For GaInAsP (Pmm2), the goal is a lattice parameter c of 5.8036 Å within 0.0020 Å, and the pressure that gives it is sought through r2SCAN calculations in VASP. The available settings were limited to 0, 0.5, 1 and 2 GPa.

At 0 GPa, the first run yields 5.8167 Å.

With the value too high, the choice of the next setting follows from the fact that pressure usually shortens the lattice parameters. It is 1 GPa, with a result of 5.7918 Å.

Linear estimation from the last two runs gives about 0.53 GPa. At 0.5 GPa, the closest setting available, the result is 5.8041 Å.

That result lies close enough to 5.8036 Å, so no further run is needed.